The aim is to find the share of Se replaced by S at which CdHgTeSe (R3m) has a density of 6.846 g/cm³, to within 0.010 g/cm³. Each run uses PBEsol in VASP. Runs can be performed at 0, 33.3, 66.7 and 100 % and at no other settings.

The search begins at 66.7 %, which gives 6.699 g/cm³. A second point is needed, as the first is too low and says nothing about the trend. At 33.3 % the value is 6.775 g/cm³. By a linear estimate from the two most recent runs, the target lies at about 2 %. At 0 %, the nearest available setting, the result is 6.843 g/cm³. The target was 6.846 g/cm³. This result is within the tolerance, so no further run is needed.

The table gives every run in order of execution.

| share replaced (%) | density (g/cm³) |
|---|---|
| 66.7 | 6.699 |
| 33.3 | 6.775 |
| 0 | 6.843 |